To pin down the strain along [100] under uniaxial stress at which Zr2HfGeO8 (P1) had a transverse strain of -0.169 %, within 0.030 %, a series of PET-MAD-S 1.6 runs was made in UPET. Only a fixed set of settings was available for the simulations: -1.5, -0.75, +0.75 and +1.5 %.

A first calculation at -0.75 % yielded 0.143 %.

The value so far was too high. Since a crystal that is stretched in one direction usually shrinks across it, the next run used +0.75 %, which gave -0.167 %.

That was close enough to -0.169 %, and the search ended after two runs.